To find a work function of 4.104 eV within 0.050 eV among 14 films with (100) faces that contain ruthenium, the candidates are calculated one by one with PBEsol in VASP 6.6.1.

The mean nearest-neighbour distance of the candidates, as obtained in earlier calculations, is summarised in the following table.

<table>
<tr><th>candidate</th><th>crystal structure</th><th>film</th><th>mean nearest-neighbour distance (Å)</th></tr>
<tr><td>PtRu(100)</td><td>Pmn2_1</td><td>8.2 Å</td><td>2.5723</td></tr>
<tr><td>RuB2(100)</td><td>Pmmn</td><td>7.1 Å</td><td>1.8816</td></tr>
<tr><td>PtRuRe2Si2(100)</td><td>Pmn2_1</td><td>5.9 Å</td><td>2.4065</td></tr>
<tr><td>Ru2AsP(100)</td><td>Pmn2_1</td><td>6.4 Å</td><td>2.3149</td></tr>
<tr><td>Al3Cu3Ru4(100)</td><td>C2/m</td><td>14.5 Å</td><td>2.5020</td></tr>
<tr><td>Ta7Ru2W5(100)</td><td>–</td><td>11 Å, Ru at the surface</td><td>2.6709</td></tr>
<tr><td>Al4RuMo(100)</td><td>Cmmm</td><td>6.8 Å</td><td>2.6021</td></tr>
<tr><td>PtRu3(100)</td><td>Imm2</td><td>5.4 Å</td><td>2.5282</td></tr>
<tr><td>VRuO4(100)</td><td>Cmmm</td><td>9.8 Å</td><td>1.8789</td></tr>
<tr><td>Al3Ni2Ru(100)</td><td>Cmmm</td><td>8.1 Å</td><td>2.4639</td></tr>
<tr><td>Ru2SiC(100)</td><td>P2_1</td><td>8.8 Å</td><td>2.0676</td></tr>
<tr><td>Ni7RuSi4(100)</td><td>C2/m</td><td>5.1 Å</td><td>2.2721</td></tr>
<tr><td>IrRuO4(100)</td><td>P-42_1m</td><td>4.5 Å</td><td>1.9112</td></tr>
<tr><td>RuS2(100)</td><td>Pnnm</td><td>11.3 Å</td><td>2.2192</td></tr>
</table>

For films with (100) faces that contain ruthenium, earlier results indicate that the mean nearest-neighbour distance and the work function mostly move in opposite directions: a larger mean nearest-neighbour distance tends to accompany a smaller value of work function. The choice of candidates follows this. For Al4RuMo(100), the first candidate, the calculation gives 4.447 eV. Because the result is too high, Ta7Ru2W5(100) is calculated next. Its mean nearest-neighbour distance of 2.6709 Å is larger, and it yields 4.058 eV. With this result the search for a crystal matching 4.104 eV is complete.